Target in-plane stress of ZnS (zinc blende): scan in biaxial strain in the (001) plane

At which biaxial strain in the (001) plane does ZnS (zinc blende) reach an in-plane stress of −1.0 GPa, within 0.2 GPa? This is determined by calculations with PBE in VASP. The permitted settings are -2.4, -1.2, +1.2 and +2.4 %. No other values can be requested.

The search starts at +1.2 %, which gives 1.0 GPa. The current value is too high. Since more stretching needs more tensile stress, the next setting is −2.4 %, which gives −2.3 GPa.

A linear estimate based on the last two runs gives −1.0 %. The closest available setting is −1.2 %. It yields −1.1 GPa. With −1.1 GPa at −1.2 %, the target of −1.0 GPa is met after three runs.